Which of 10 crystals of four elements has a volume per atom of 10.477 Å³, within 0.700 Å³? We calculate the volume per atom with PBE in the unnamed code, one candidate at a time. The following table lists the mean atomic mass of each candidate, which is known beforehand.

| candidate | structure | mean atomic mass (u) |
|---|---|---|
| Cd2Pb3Te3Se2 | Cm | 139 |
| SnPb3Se2S2 | Pmmm | 120 |
| Al3Cu4AgPt2 | Cm | 83 |
| LaZnGaPt | R3m | 117 |
| HfNb3C2N2 | P-6m2 | 64 |
| La2ScAl3O9 | P-3m1 | 37 |
| La4CdS6O | P6_3mc | 73 |
| Cd2Co3Cu3N2 | P-4m2 | 62 |
| Ta4Sb3AsO16 | P2 | 59 |
| SrCa2Ni3O6 | Cmmm | 37 |

The choice of candidates draws on earlier results for crystals of four elements: within this group, a larger volume per atom mostly accompanies a higher mean atomic mass.

The search starts with Cd2Pb3Te3Se2. Its volume per atom is 38.881 Å³.

We are above the target and move to La2ScAl3O9, whose mean atomic mass of 37 u is lower. This gives 10.639 Å³.

This crystal matches the target 10.477 Å³ and ends the search after two runs.